Problem: find one of 11 crystals that contain bismuth with a volume per atom of 17.812 Å³, allowing 0.800 Å³. Calculations use r2SCAN in VASP, one candidate at a time. For all candidates, the mean atomic mass is available beforehand:

```
candidate             mean atomic mass (u)
Cu3Bi (Pmmn)                         99.90
Y3BiSe2O4 (Amm2)                     69.76
TiBiO3 (R-3c)                        60.97
Tl2SnBiAsS6 (P3)                     91.25
InAu3Bi2 (I4/mmm)                   187.28
Bi4Se3 (R-3m)                       153.26
V4Fe4Bi3As (P-43m)                   94.08
BaNaHfBiO6 (P4/nmm)                  64.38
Co2Pd2BiSbAs2 (Pmm2)                101.41
KCdBi (P4/nmm)                      120.16
MgBi2O6 (Cmmm)                       59.81
```

The choice is guided by a trend seen in earlier results for crystals that contain bismuth: a higher mean atomic mass mostly comes with a larger volume per atom.

Start with MgBi2O6. The result is 12.914 Å³. The result falls short of the target. We therefore choose Tl2SnBiAsS6, whose mean atomic mass is higher (91.25 u), and obtain 27.174 Å³. The line through the two most recent results reaches the target near a mean atomic mass of 70.61 u. We take Y3BiSe2O4 (69.76 u) and obtain 17.825 Å³. The condition is satisfied, and the search is complete after three runs.